Calculations with PBEsol in Quantum ESPRESSO determine the share of Zn replaced by Cd at which the formation energy of Mg2Zn3O5 (Cm) comes to -1.657 eV/atom, within 0.010 eV/atom. Runs are available only at 0, 33.3, 66.7 and 100 %.

At 33.3 %, the first result is -1.840 eV/atom. The first value falls short of the target. A run at 66.7 % is needed to show the direction and yields -1.745 eV/atom.

By a straight line through the two latest values, the target lies at about 98 %. At 100 %, the nearest setting, the result is -1.650 eV/atom. The target of -1.657 eV/atom is met within the tolerance, and the search is complete.